### Finding the biaxial strain in the (0001) plane at which ScAlIn2N4 (R3m) reaches a target volume per atom

Calculations with PBEsol in VASP 6.6.1 were used to determine the biaxial strain in the (0001) plane at which ScAlIn2N4 (R3m) attains a volume per atom of 11.00 Å³, within 0.02 Å³. Only the settings -1, -0.5, 0, +0.5 and +1 % are accessible in the present set of runs.

At 0 %, the initial calculation yields 11.17 Å³. At this stage the result was too high. It is known that stretching a crystal usually gives it more volume, so -0.5 % was chosen next, giving 11.08 Å³. The linear estimate from the last two runs is about -0.94 %. Choosing the nearest setting, -1 %, gives 11.00 Å³. The result agrees with the target of 11.00 Å³ within the tolerance, so the search stopped here.